# Finding the pressure that gives B2PN (Amm2) a chosen lattice parameter b

At which pressure does the lattice parameter b of B2PN (Amm2) reach 2.8634 Å, within 0.0005 Å? Calculations with GFN1-xTB in tblite answer this. Calculations are available only at the following settings: 0, 1, 2 and 3 GPa.

The first run, at 0 GPa, gives 2.8731 Å. The value so far is too high. Since pressure usually shortens the lattice parameters, the next setting should lie on the side this indicates, so we try 1 GPa. It gives 2.8698 Å.

From a straight line through the two most recent results, the target lies at about 2.9 GPa. So the next run is at 3 GPa, the nearest available setting. It gives 2.8635 Å. This is within the tolerance of the target, so the search ends here.